### Setting the change in volume per atom of MoSi2 (I4/mmm) by pressure

Calculations with PBE in CP2K 2026.2 determine at which pressure the change in volume per atom of MoSi2 (I4/mmm) reaches -1.5 %, to within 0.1 %. Only the settings 1.5, 3, 4.5 and 6 GPa can be computed.

The first run, at 4.5 GPa, gives -2.1 %.

Below the target, and with one run the way to go is unclear. The run at 3 GPa gives -1.4 %.

The value falls within the tolerance, and no further runs are needed.

Interpolating between the runs places exactly -1.5 % at about 3.21 GPa.